### Tuning the mean nearest-neighbour distance of W2SeS3 (P-3m1) by biaxial strain in the (0001) plane

Using SevenNet with SevenNet-0+D3(BJ), runs at several values of the biaxial strain in the (0001) plane are made until the mean nearest-neighbour distance of W2SeS3 (P-3m1) is within 0.002 Å of 2.429 Å. Runs are available only at the following settings: -1.2, 0, +1.2 and +2.4 %.

The first calculation is done at 0 % and comes out at 2.432 Å.

The value so far is too high. Since stretching a crystal usually moves its atoms apart, the next setting to try is −1.2 %, and it gives 2.424 Å. Between −1.2 % and 0 % there is no available setting, and neither of them comes within the tolerance of the target. The target, 2.429 Å, still lies between their two results. The closer of the pair is 0 %, at 2.432 Å, and a straight-line estimate places the target at about −0.5 %.